# Searching crystals that contain ruthenium for a target elastic constant C33

Which of 12 crystals that contain ruthenium has an elastic constant C33 of 524.8 GPa, within 20.0 GPa? The elastic constant C33 is calculated with PET-MAD-S 1.6 in UPET, one candidate at a time. Known volumes per atom of the candidates, from earlier calculations:

\begin{tabular}{lrr}
\hline
candidate & structure & volume per atom (Å³) \\
\hline
TiRuCN & R3m & 10.31 \\
TiRu2W & P4/mmm & 14.61 \\
TiNbRu2 & P4/mmm & 15.36 \\
ZnIrRuSn & P4mm & 14.96 \\
ZrVRu & P-62m & 16.84 \\
TaRu11 & R32 & 13.86 \\
NbPtRu2 & P4/mmm & 14.77 \\
RhRu3 & P-6m2 & 13.56 \\
TaNbRu2 & P4/mmm & 15.91 \\
Al6Ru & R-3 & 14.57 \\
ZnRuP2 & R3m & 18.70 \\
RuWC & R3m & 11.59 \\
\hline
\end{tabular}

For crystals that contain ruthenium, earlier results link a larger volume per atom mostly to a lower elastic constant C33. The next candidate is picked accordingly. TaNbRu2 comes first and yields 262.2 GPa. Below the target, so a smaller volume per atom is needed: RuWC, at 11.59 Å³, gives 604.0 GPa. By a straight line through the last two results, the target lies at a volume per atom of about 12.59 Å³, so RhRu3 (13.56 Å³) is next: 531.5 GPa. This crystal is therefore the answer, found after three runs.